For In3P2N (Pm), the share of In replaced by Al is varied until the longitudinal speed of sound comes to 7.070 km/s, within 0.100 km/s. The calculations use MACE-MPA-0 in MACE. The available settings are 33.3, 66.7, 83.3 and 100 %, and runs at any other setting are not possible.

At 66.7 %, the result is 6.218 km/s.
The value is too low, and a single point gives no direction. A second run at 100 % gives 8.031 km/s.
A straight line through the last two runs reaches the target at about 82 %. The nearest available setting is 83.3 %, which gives 7.016 km/s.
At 83.3 %, the result is 7.016 km/s, which meets the target of 7.070 km/s. This took three runs.

All runs described above are listed below in the order in which they were made.

| share replaced (%) | longitudinal speed of sound (km/s) |
|---|---|
| 66.7 | 6.218 |
| 100 | 8.031 |
| 83.3 | 7.016 |